## Finding the biaxial strain in the (0001) plane that gives MoTeS (P-3m1) a chosen density

Here the biaxial strain in the (0001) plane serves as the setting to be tuned. The goal is a density of 6.68 g/cm³ for MoTeS (P-3m1), within 0.01 g/cm³, as calculated with LDA in CP2K 2026.2. The search is restricted to -0.8, 0, +0.8 and +1.6 %, since runs are possible at these settings alone.

The first run, at 0 %, gives 6.85 g/cm³.

The value obtained so far was too high. It is known that stretching a crystal usually lowers its density. The next run therefore used +0.8 %, on the side this points to. It gave 6.77 g/cm³.

A linear estimate puts the target at roughly +1.70 %. The nearest setting, +1.6 %, gives 6.69 g/cm³.

The target was 6.68 g/cm³, and this result lies within the tolerance. The search therefore ends.